## Which of the crystals that contain gallium has the required estimated Vickers hardness

Which of 9 crystals that contain gallium has an estimated Vickers hardness of 3.7 GPa, within 0.6 GPa? To answer this, we calculate the estimated Vickers hardness of one candidate after another with PET-OMat-S in UPET. The bulk modulus of each candidate is known from earlier calculations and is listed in the following table.

```
candidate	bulk modulus (GPa)
AlGaB2N4 (Pm)	234
Al5GaN6 (P31m)	189
GaIn4SbAs4 (Imm2)	47
Al2GaP2N (Imm2)	100
Al2Ga2Sb3As (Fmm2)	50
Al3GaIn2P6 (P3m1)	72
Al3GaInP5 (R3m)	76
Al5GaAs4P2 (Cm)	70
Al5GaSb3As3 (P3m1)	55
```

Since earlier results for crystals that contain gallium show that a higher bulk modulus mostly accompanies a higher estimated Vickers hardness, we let the bulk modulus guide the choice.

Starting with Al5GaSb3As3, we obtain 4.8 GPa. The result exceeds the target. We therefore turn to GaIn4SbAs4, whose bulk modulus is lower at 47 GPa, and obtain 3.9 GPa. This crystal is therefore the one sought, and the search ends here.